Candidates: 14 crystals that contain magnesium. Wanted: a volume per atom of 10.2 Å³, tolerance 0.7 Å³. The volume per atom is computed candidate by candidate with PBE in Quantum ESPRESSO.

Already available for all candidates: the mean atomic mass.

```
candidate         mean atomic mass (u)
LiMg2Ag3 (P-3m1)                    63
Mg3SnO4 (Pm-3m)                     32
Mg3Be (P6_3/mmc)                    20
Mg2TiSnO6 (R3)                      31
Mg3Zn2O5 (R-3m)                     28
MgCd3 (R-3m)                        90
LaY4Mg5 (P4/mmm)                    62
SrMgCl4 (P4/mmm)                    42
MgTiHg6 (P-6m2)                    159
MgHfAl2O6 (Imm2)                    35
MgHg4O5 (R3m)                       91
CaMgFeH6 (F-43m)                    14
Mg6ZnSe7 (R-3m)                     55
SrMg2 (I4/mmm)                      45
```

Guide for this search: among crystals that contain magnesium, those with a higher mean atomic mass mostly have a larger volume per atom. This comes from earlier results.

The first candidate is MgTiHg6. Its volume per atom comes out as 21.7 Å³.

The value is too high, so the search moves to a lower mean atomic mass. MgCd3 has 90 u, and its result is 22.3 Å³.

MgCd3 went the wrong way. So the mean atomic mass alone does not decide the result. The search continues. Since the value exceeds the target, the next candidate should have a lower mean atomic mass. I chose Mg3Zn2O5 (28 u) and obtained 9.8 Å³.

This is the crystal the search was for. The search ends.